**Screening crystals that contain nickel for a set density of states near the Fermi level**

Which of 14 crystals that contain nickel has a density of states near the Fermi level of 0.42 states/eV per atom, within 0.06 states/eV per atom? We calculate the density of states near the Fermi level with PBEsol in ABINIT 10.8.3, one candidate at a time. Earlier calculations give us a starting point: the mean nearest-neighbour distance of each candidate, shown in the table below.

| candidate | mean nearest-neighbour distance (Å) |
|---|---|
| NiGe (Pnma) | 2.3278 |
| Ni3Pt (Cu3Au type) | 2.5459 |
| TiAlNi2 (Heusler) | 2.5236 |
| CaNiBN (P4/nmm) | 1.8255 |
| TiAlNiCu (F-43m) | 2.5492 |
| Ni3Pd (Fm-3m) | 2.4758 |
| AlNiBN (P4/nmm) | 1.6783 |
| NiB (Pnma) | 1.9471 |
| Ni5SiAs (P4/mmm) | 2.3611 |
| FeNi (R-3m) | 2.4756 |
| NiH (rock salt) | 1.8346 |
| ZrNi (Cmcm) | 2.6161 |
| Mn2GaNiN (P4/mmm) | 2.0218 |
| AlNi5As (P4/mmm) | 2.3612 |

Among crystals that contain nickel, a larger mean nearest-neighbour distance usually goes with a higher density of states near the Fermi level, according to earlier results. This helps us decide which candidate to try next.

1. The search opens with AlNiBN, whose calculated density of states near the Fermi level is 0.17 states/eV per atom.
2. We are too low, which points to a crystal with a larger mean nearest-neighbour distance. With 1.8346 Å, NiH fits, and it gives 0.39 states/eV per atom.

This is the crystal we were looking for.